The goal is a crystal with an effective hole mass of 0.35 mₑ. A deviation of up to 0.06 mₑ is accepted. There are 10 crystals of three elements to choose from. We calculate them one by one with r2SCAN in VASP. For each candidate, the band gap is known from earlier work. The table collects these results.

| candidate | structure | band gap (eV) |
|---|---|---|
| CsAuBr3 | I4/mmm | 0.67 |
| InAsO4 | Cmmm | 0.70 |
| Rb4MoS4 | P-43m | 0.82 |
| In2BP3 | Imm2 | 0.52 |
| TaTl3O4 | I-43m | 2.84 |
| LuTlO2 | R-3m | 1.36 |
| SrCaSi | Pnma | 0.68 |
| Si2Ge3Sn | Cm | 0.41 |
| Cd5HgTe6 | P31m | 0.88 |
| AlIn2Sb3 | Imm2 | 0.62 |

The choice follows a trend seen in earlier results for crystals of three elements. Those with a larger band gap mostly have a larger effective hole mass. First comes AlIn2Sb3. Its result is 0.10 mₑ. Since the result is too low, Cd5HgTe6 comes next. Its band gap of 0.88 eV is larger. The calculation gives 0.20 mₑ. A straight line through the last two results puts the target at a band gap of about 1.27 eV. Of the crystals left, LuTlO2 comes nearest, with 1.36 eV. It gives 0.59 mₑ. The search aimed at 0.35 mₑ. From the results and the guiding rule, the band gap of the wanted crystal should fall between 0.88 eV and 1.36 eV. No untried candidate lies there. The value for Cd5HgTe6, 0.20 mₑ, came closest. The search therefore ended without a result.